# Matching a target effective hole mass among crystals of three elements

Among 13 crystals of three elements, which one comes to an effective hole mass of 3.944 mₑ, within 0.100 mₑ? To find out, LDA calculations are run in VASP, one crystal at a time.

The band gap of each candidate is known from earlier calculations:

<table>
<tr><th>candidate</th><th>band gap (eV)</th></tr>
<tr><td>Ga5As4P (I-4)</td><td>0.78</td></tr>
<tr><td>YNiSb (half-Heusler)</td><td>0.30</td></tr>
<tr><td>SiSn3C4 (P-43m)</td><td>1.70</td></tr>
<tr><td>Mg5SeS4 (I4/mmm)</td><td>2.44</td></tr>
<tr><td>W2Se3S (P3m1)</td><td>0.77</td></tr>
<tr><td>AlGaS3 (R3c)</td><td>1.64</td></tr>
<tr><td>Si2SnO6 (C2)</td><td>3.35</td></tr>
<tr><td>LuGaO3 (R3c)</td><td>3.71</td></tr>
<tr><td>MoSO6 (P42_12)</td><td>0.41</td></tr>
<tr><td>CaCo2S4 (spinel)</td><td>0.75</td></tr>
<tr><td>BaHI (P4/nmm)</td><td>2.21</td></tr>
<tr><td>SrCaTe2 (R-3m)</td><td>1.28</td></tr>
<tr><td>AlBP2 (P-4m2)</td><td>0.49</td></tr>
</table>

The choice is guided by a trend seen earlier for crystals of three elements. Those with a larger band gap mostly show a larger effective hole mass.

1. First calculated: SiSn3C4, giving 0.499 mₑ.
2. The value falls short, so the next choice is LuGaO3, with a larger band gap of 3.71 eV. It comes out at 4.000 mₑ.

This crystal is the one that was looked for, so the search stops here.